**Crystals that contain aluminium screened by formation energy**

Here 15 crystals that contain aluminium are searched for a formation energy of -1.331 eV/atom, within 0.060 eV/atom. PBEsol runs in the unnamed plane-wave code take them one after another.

Already at hand is the mean atomic mass of every candidate:

```
candidate             mean atomic mass (u)
Al5Ga3As4P4 (Cm)                        48
Ba10Al10InBi (Pmm2)                     89
Al2CdSe4 (I-4)                          69
AlGaCo2Cu2Ru2 (P4mm)                    68
Sc3Al2N5 (C2/m)                         26
Al3GaSbAs2P (Cm)                        57
ScAl2GaO6 (P-3m1)                       26
Zn2AlCuS4 (I-42m)                       44
Al14NiPt (Cmmm)                         39
Al3Ga4Sb7 (R3m)                         87
TiNbAl2Ru4 (R-3m)                       75
NbAl5Ni2 (I4/mmm)                       43
YAl2N3 (P2_1/m)                         31
Al3SbAsP (Cm)                           51
Al2Ga3InN6 (P3m1)                       38
```

For crystals that contain aluminium, a higher mean atomic mass has mostly come with a higher formation energy in earlier results, and the choice uses this.

The first candidate is Al5Ga3As4P4. Its formation energy comes out as -0.230 eV/atom. The last result is above the target, so the search moves to a lower mean atomic mass. Sc3Al2N5, with 26 u, gives -1.691 eV/atom. A straight line through the last two results puts the target at a mean atomic mass of about 31 u. Closest among those left is YAl2N3 (31 u), which gives -1.315 eV/atom. The search ends here, after three runs. This crystal is the one sought.